## Locating a crystal with a chosen electron affinity among films that contain silicon

Our target is an electron affinity of 2.30 eV, within 0.08 eV, among 10 films that contain silicon. Candidates are calculated one at a time with AM05 in SIESTA. The geometries used throughout were relaxed beforehand with PBEsol, a different method from the one used for the properties.

The band gap of each candidate is known from earlier calculations and is listed below.

```
candidate       crystal structure              film  band gap (eV)
CdSiCS(11-20)                P3m1             8.3 Å          0.597
TiPdSi2(010)               Pmc2_1             4.8 Å          0.187
Si2Sn(101)               I4_1/amd   8.0 Å, H-capped          0.771
SiGeAs2O(010)                  Cc            12.7 Å          0.886
Si3N4(0001)                P6_3/m             7.3 Å          1.788
Lu2Si2O7(110)                C2/m            10.6 Å          4.269
SiC(110)              zinc blende   6.2 Å, H-capped          2.380
SiSn(010)                      Cm   6.3 Å, H-capped          1.314
Si3Ge2C(11-20)               P3m1             3.6 Å          0.532
Si3Ge2(001)                  C2/m  16.0 Å, H-capped          0.971
```

For films that contain silicon, earlier results indicate that the electron affinity is mostly smaller where the band gap is larger. We rely on this when choosing candidates.

Calculating Si2Sn(101) first, we find an electron affinity of 3.53 eV. Since the value is too high, the next candidate should have a larger band gap. We chose SiC(110), with 2.380 eV, and found 2.67 eV. Being above the target, this calls for a candidate with a larger band gap. Lu2Si2O7(110), at 4.269 eV, gives 2.21 eV. None of the candidates left untried has a band gap between 2.380 eV and 4.269 eV, which is where the results and the search rule place the crystal we want. We therefore close the search without a match. Of all the crystals computed, Lu2Si2O7(110) came nearest, at 2.21 eV.